Calculations with PBE in Quantum ESPRESSO 7.5 were used to find, among 13 films that contain tin, one whose ionisation energy is 7.9 eV, within 0.1 eV. One candidate was calculated at a time. Earlier calculations have already provided the mean nearest-neighbour distance of every candidate. These values are listed here:

```
candidate         crystal structure                     film  mean nearest-neighbour distance (Å)
MgZnSn2O6(0001)                   –  10 Å, Zn at the surface                               2.0063
SnPb4Se5(100)                I4/mmm                    8.8 Å                               2.8690
SnSiO4(110)                I4_1/amd                   11.6 Å                               1.7331
SnPbO2(11-20)                   R3m                    5.7 Å                               2.1550
ZrSnO4(001)                I4_1/amd                    3.4 Å                               1.8305
SnS(110)                       Pnma                    3.8 Å                               2.5922
SnPb2S3(010)                 P2_1/m                    6.3 Å                               2.6253
GeSn3C2(11-20)                 P3m1                    3.8 Å                               2.1897
Sr2TiSnO6(100)                 I4/m                   11.3 Å                               2.0586
Mg2SiSnN4(100)                  I-4                    9.5 Å                               1.8749
MgSnO3(0001)                    R-3                    9.5 Å                               2.0102
SnGeSiC(11-20)                  R3m                    7.5 Å                               2.0609
SnPb2Se2S(11-20)               P3m1                    8.6 Å                               2.7730
```

Among films that contain tin, earlier results indicate that the ionisation energy is mostly lower where the mean nearest-neighbour distance is larger. This served as a guide in the search.

First, SnS(110) was calculated, with a result of 5.3 eV.

Too low a result was obtained, and the next candidate, SnSiO4(110), was picked for its smaller mean nearest-neighbour distance of 1.7331 Å. Its result is 7.9 eV.

With this value the target of 7.9 eV is reached within the tolerance, and this crystal was taken as the answer after two runs.